The question here is at which share of O replaced by N the lattice parameter a of HfGeO4 (Cmmm) reaches 6.62 Å, within 0.01 Å. It is answered with PBE calculations in VASP. For this question the available runs cover 0, 6.25, 12.5 and 25 % only.

The first run, at 6.25 %, gives 6.57 Å. The value lies below the target. With only one point it is unclear in which direction to move, so the next run is at 12.5 %. It gives 6.59 Å. By a linear estimate from the last two runs, the target should lie near 21.9 %. Using the closest available setting, 25 %, gives 6.63 Å. The value is close enough to the target of 6.62 Å, which ends the search after three runs.